### A target volume per atom among crystals of the CsCl type

We search 10 crystals of the CsCl type for a volume per atom of 8.32 Å³, within 0.80 Å³, running r2SCAN in the unnamed plane-wave code for one candidate at a time. The mean atomic mass of each candidate is already known and listed below:

| candidate | mean atomic mass (u) |
|---|---|
| TiAs | 61.39 |
| InP | 72.90 |
| LaMg | 81.61 |
| AuCl | 116.21 |
| KI | 83.00 |
| BePd | 57.72 |
| CrN | 33.00 |
| TiP | 39.42 |
| PdOs | 148.32 |
| TiSb | 84.81 |

For crystals of the CsCl type, earlier results show that the volume per atom is mostly larger where the mean atomic mass is higher. We let this guide the search.

First up is PdOs, which gives 14.52 Å³.

The last value is too high. A lower mean atomic mass points to AuCl, at 116.21 u, which gives 19.62 Å³.

The rule of thumb fails for AuCl, whose result moved away from the target. The mean atomic mass alone does not settle it, so we keep going. Because the last result is too high, we move to InP, whose mean atomic mass of 72.90 u is lower. The calculation yields 19.90 Å³.

Contrary to the rule of thumb, InP takes us further from the target. The mean atomic mass is clearly not the only factor, and we continue. Since the value exceeds the target, we move to a lower mean atomic mass and take CrN, whose mean atomic mass is 33.00 u. The result is 7.91 Å³.

This is the crystal we were looking for, so the search ends here.